The aim is to find the share of Ga replaced by Al at which Ga4As3N (I-42m) has a density of 4.205 g/cm³, to within 0.070 g/cm³. Calculations were carried out with GFN1-xTB in tblite. Results can be obtained at 0, 25, 50, 75 and 100 %, but not at intermediate or further settings.

The first run, at 0 %, gives 5.215 g/cm³.

With the first run at the outermost setting and its value too high, only settings on the opposite side are left to consider. The next run, at 50 %, gives 4.591 g/cm³.

A straight line through the last two runs reaches the target at about 81 %. The nearest available setting, 75 %, gives 4.243 g/cm³.

This agrees with the target of 4.205 g/cm³ within the tolerance, and the search ends after three runs.